Finding the pressure at which V (bcc) reaches a target mean nearest-neighbour distance

For V (bcc), the aim is to find the pressure at which the mean nearest-neighbour distance comes to 2.571 Å, within 0.001 Å, using r2SCAN calculations in VASP 6.6.1. Within this work, runs are possible at 0, 1.5, 3 and 6 GPa and at no other settings.

Starting at 0 GPa, the calculation gives 2.584 Å.

It is known that pressure usually brings the atoms closer together. With the present value too high, the next run therefore uses 3 GPa, which yields 2.571 Å.

Here the tolerance is met, and the search stops after two runs in total.